### Tuning the volume per atom of FeBiI (Pmn2_1) by strain along [001] under uniaxial stress

For FeBiI (Pmn2_1), the question is which strain along [001] under uniaxial stress gives a volume per atom of 24.53 Å³, with a tolerance of 0.01 Å³. The runs use PET-OMat-S in UPET. Calculations are available only at -2.25, -1.5, -0.75 and 0 %.

The search begins at 0 %, which gives 24.58 Å³. So far the value is too high. It is known that stretching a crystal usually gives it more volume, and this points to -1.5 % as the next setting. The calculation there gives 24.49 Å³.

A linear estimate from the two latest runs gives about -0.83 %. Running at -0.75 %, the closest available setting, yields 24.52 Å³. The target is reached within the tolerance, and the search finishes here.

For reference, the runs are summarized below in the order in which they were performed.

```
strain (%)	volume per atom (Å³)
0	24.58
-1.5	24.49
-0.75	24.52
```